### A crystal with a chosen maximum zone-centre phonon frequency without LO shift, picked from crystals of space group P3m1 that contain sulfur

Question: which of 12 crystals of space group P3m1 that contain sulfur has a maximum zone-centre phonon frequency without LO shift of 262.6 cm⁻¹, within 5.0 cm⁻¹? The maximum zone-centre phonon frequency without LO shift is calculated with PET-OMat-S+D3(BJ) in UPET, one candidate at a time.

Known mean atomic mass for each candidate:

| candidate | mean atomic mass (u) |
|---|---|
| V2Sn2SeS7 | 54 |
| ZnCdSeS | 72 |
| GeSeS | 61 |
| CdHgTeS | 118 |
| ZrHfSe2S2 | 82 |
| Ga4Te3S | 87 |
| Zr3SnSe7S | 81 |
| In4TeSeS2 | 91 |
| Ga2Tl2Se3S | 102 |
| ZrAg2WS4 | 77 |
| Ga3InSe2S2 | 68 |
| ZrSn2Se2S4 | 68 |

For crystals of space group P3m1 that contain sulfur, earlier results indicate that the maximum zone-centre phonon frequency without LO shift is mostly lower where the mean atomic mass is higher. The search uses this to decide which candidate to try.

The first candidate is ZnCdSeS. Its maximum zone-centre phonon frequency without LO shift is 297.3 cm⁻¹.

Above the target. A higher mean atomic mass is needed, so Ga4Te3S comes next, with 87 u. Its result is 287.8 cm⁻¹.

The result is above the target. In4TeSeS2 has a higher mean atomic mass (91 u) and is tried next. It gives 258.6 cm⁻¹.

That matches 262.6 cm⁻¹. Search done after three runs.